# Dependence of the volume per atom of CdCu2 (P6_3/mmc) on strain along [11-20] under uniaxial stress

To locate the strain along [11-20] under uniaxial stress that brings the volume per atom of CdCu2 (P6_3/mmc) to 14.729 Å³ (tolerance 0.008 Å³), we carried out a series of PET-OMat-S calculations with UPET 0.3.1. Calculations are available only at the following settings: -2, -1, 0, +1 and +2 %.

The first run, at 0 %, gives 14.812 Å³.

Because stretching a crystal usually gives it more volume, a value that is too high indicates on which side the target lies. The next run was therefore made at -2 % and yielded 14.732 Å³.

The tolerance is thus satisfied, and the search terminates after two runs.